### Selecting from crystals that contain oxygen a crystal with a required band gap

The question in this section is which of 13 crystals that contain oxygen has a band gap of 8.20 eV, to within 0.20 eV. The band gap was calculated one candidate at a time with MS0 in VASP.

Values of the volume per atom from earlier calculations are available for all the candidates and are listed in the table.

| candidate | volume per atom (Å³) |
|---|---|
| HfO2 (P4_2/nmc) | 10.987 |
| MgTiO3 (R-3) | 10.267 |
| Mg3Zn2O5 (R-3m) | 9.493 |
| ZrO2 (P4_2/nmc) | 11.394 |
| BeO (P4_2/mnm) | 7.090 |
| WMoO6 (P4/n) | 13.692 |
| Ba2InBiO6 (P4/mmm) | 15.458 |
| Sr2SiGeO6 (Fm-3m) | 10.485 |
| TiVO4 (I-4m2) | 11.169 |
| ZrO (rock salt) | 12.007 |
| Ca3MgO (Pm-3m) | 24.861 |
| Si2N2O (Cmc2_1) | 11.897 |
| Ba3MgO (Pm-3m) | 35.046 |

Among crystals that contain oxygen, previous results show that the band gap is mostly smaller where the volume per atom is larger, so the choice was guided by the volume per atom. The first candidate is ZrO2, and its band gap comes out as 4.67 eV. The value is below the target, so the next candidate has a smaller volume per atom. This is BeO (7.090 Å³), which gives 8.23 eV. With 8.23 eV, BeO is close enough to 8.20 eV, and the search finished after two runs.